At which biaxial strain in the (010) plane does the in-plane stress of TaNbVCN2 (Amm2) come to -9.2 GPa, within 2.0 GPa? Calculations with r2SCAN in VASP are used to answer this. The available settings are limited to -3, -1.5, +1.5 and +3 %.

The first run, at -3 %, gives -19.1 GPa. The last result is too low. Given that more stretching needs more tensile stress, the search moves to +1.5 %. This setting yields 8.3 GPa.

Fitting a straight line to the last two results puts the target near -1.4 %. The run is made at -1.5 %, the nearest available setting, giving -9.2 GPa. This run is within the tolerance. No further settings are tried.

For reference, all runs are tabulated below in the order of execution.

| strain (%) | in-plane stress (GPa) |
|---|---|
| -3 | -19.1 |
| 1.5 | 8.3 |
| -1.5 | -9.2 |